# Matching a required density of states near the Fermi level across crystals that contain vanadium

The aim was to find, among 11 crystals that contain vanadium, a crystal whose density of states near the Fermi level equals 1.1 states/eV per atom to within 0.1 states/eV per atom. Each candidate was calculated in turn using PBEsol in CP2K.

Prior calculations have established the volume per atom of all the candidates, and we summarise them as follows.

\begin{tabular}{lrr}
\hline
candidate & structure & volume per atom (Å³) \\
\hline
V2Si3Ge & C2 & 13.0 \\
V3Ga & Cmmm & 13.4 \\
Hf2V & P-3m1 & 19.2 \\
VO2 & fluorite & 8.7 \\
NbVC2 & P-6m2 & 11.9 \\
NbVO4 & P-4m2 & 9.8 \\
VW3 & Fm-3m & 15.0 \\
NbV & Cmmm & 15.5 \\
ScVPt2 & Amm2 & 15.8 \\
TaVN2 & Pmm2 & 9.6 \\
V2FeW & Heusler & 12.8 \\
\hline
\end{tabular}

For crystals that contain vanadium, previous calculations indicate that those with a larger volume per atom mostly also have a higher density of states near the Fermi level, and the next candidate was chosen on this basis. The first candidate, NbV, gave a density of states near the Fermi level of 1.5 states/eV per atom. With the result above the target, the search moved to NbVC2, whose volume per atom is smaller at 11.9 Å³, and obtained 0.6 states/eV per atom. Joining the last two results by a straight line gives a volume per atom of approximately 13.9 Å³ for the target. The candidate nearest to this, V3Ga (13.4 Å³), returned 1.1 states/eV per atom. As the value lies within the tolerance, this is the crystal sought, found after three runs.